The search is for one of 12 crystals of space group R-3m with a maximum zone-centre phonon frequency without LO shift of 206.42 cm⁻¹, give or take 20.00 cm⁻¹. Each candidate is calculated in turn with SevenNet-0 in SevenNet 0.13.0. What we already know is the mean atomic mass of each crystal:

| candidate | mean atomic mass (u) |
|---|---|
| CaPbS2 | 78 |
| Zr2NO | 53 |
| Mn5Al2 | 47 |
| NaCoO2 | 28 |
| Pb7Se3S4 | 130 |
| Sc3Zn2AlO8 | 30 |
| AlAuO2 | 64 |
| Mg2Ni3B | 39 |
| CaSnS2 | 56 |
| ScCuF4 | 31 |
| ScAgO2 | 46 |
| NaLiSb2F12 | 31 |

For crystals of space group R-3m, earlier results show that mean atomic mass and maximum zone-centre phonon frequency without LO shift tend to move in opposite directions: a higher mean atomic mass mostly means a lower maximum zone-centre phonon frequency without LO shift. We use this to pick the next candidate. The first candidate is CaSnS2, with a maximum zone-centre phonon frequency without LO shift of 261.44 cm⁻¹. That is too high, so the next pick has a higher mean atomic mass: AlAuO2, at 64 u. It gives 658.61 cm⁻¹. So AlAuO2 went the wrong way. The rule of thumb does not always hold, and the mean atomic mass is only part of the picture. The next candidate, Pb7Se3S4, was chosen for its higher mean atomic mass of 130 u, because the previous value was too high. It gave 218.64 cm⁻¹. With this result, the search is over: this is the crystal we wanted, found after three runs.